To find a crystal with a minimum direct gap of 3.152 eV (within 0.100 eV) among 16 crystals of space group Amm2, I ran rev-vdW-DF2 calculations in CP2K, one candidate after another.

Here are the volumes per atom of the candidates, as known from previous calculations:

| candidate | volume per atom (Å³) |
|---|---|
| RbNbO3 | 13.997 |
| HgSbI2N | 33.906 |
| HgPI2N | 32.416 |
| Al3GaSb4 | 30.247 |
| CaTiO3 | 11.737 |
| Li5PS4Cl2 | 18.499 |
| CeZr3O8 | 11.826 |
| Zr3HfO8 | 11.221 |
| Pb2SeS | 28.809 |
| Zr3SnO8 | 11.592 |
| SrTiO3 | 12.162 |
| HgAsI2N | 32.926 |
| BaTiO3 | 13.301 |
| Sn2SeS | 26.805 |
| Sr3ZrHfTiO9 | 13.515 |
| VIn2PO8 | 13.116 |

I chose candidates with one trend in mind: in earlier results for crystals of space group Amm2, those with a larger volume per atom tend to have a smaller minimum direct gap.

The search began with Sn2SeS, giving 0.594 eV. With the result too low, I turned to Zr3HfO8, which has a smaller volume per atom (11.221 Å³), and obtained 4.181 eV. Going by a straight line through the last two results, the target should lie at a volume per atom near 15.692 Å³. I chose RbNbO3 (13.997 Å³), the closest of those not yet tried, and got 3.089 eV. So this is the crystal in question, and the search ended after three runs.